I looked for the pressure at which the mean nearest-neighbour distance of Al6CuPt (P4/mmm) comes to 2.6554 Å, within 0.0030 Å, using r2SCAN in VASP. The setup allows runs at 0, 3, 6 and 12 GPa and at no other settings.

I started at 0 GPa, which gives 2.6714 Å. The value so far is too high. Since pressure usually brings the atoms closer together, the next run was 6 GPa, which gave 2.6420 Å.

The linear estimate from the last two runs is about 3.3 GPa. The closest setting available is 3 GPa, giving 2.6561 Å. That is within the tolerance of the target, so the search ends here.